The formation energy across crystals of space group R3: a search for one value

Among 12 crystals of space group R3, we look for one with a formation energy of -0.5380 eV/atom, within 0.1000 eV/atom. We calculate candidates one by one with LAK in VASP.

The table lists the volume per atom of every candidate, taken from earlier calculations.

| candidate | volume per atom (Å³) |
|---|---|
| RbKSn8P6O24 | 17.7 |
| TaWMoP3 | 15.2 |
| BaSrScSbO6 | 13.8 |
| Li2WSnO6 | 10.5 |
| ScAlGaInO6 | 10.7 |
| Sc2AlInO6 | 11.4 |
| BaSrScBiO6 | 14.7 |
| ScAl2InO6 | 10.2 |
| TaWMoAs3 | 16.9 |
| Ru4SiGe3 | 14.5 |
| Ru4SiPb3 | 18.6 |
| TaWMoN3 | 10.6 |

Earlier results for crystals of space group R3 show that those with a larger volume per atom mostly have a higher formation energy. We use this to guide the choice.

For Ru4SiPb3, our first candidate, the formation energy is 0.3256 eV/atom. That is too high, so we turn to a crystal with a smaller volume per atom: TaWMoAs3, with 16.9 Å³. It gives -0.1510 eV/atom. A linear estimate from the last two results points to a volume per atom of about 15.5 Å³. We take TaWMoP3, at 15.2 Å³ the closest remaining candidate, and obtain -0.6144 eV/atom. TaWMoP3 meets the target with -0.6144 eV/atom, after three runs.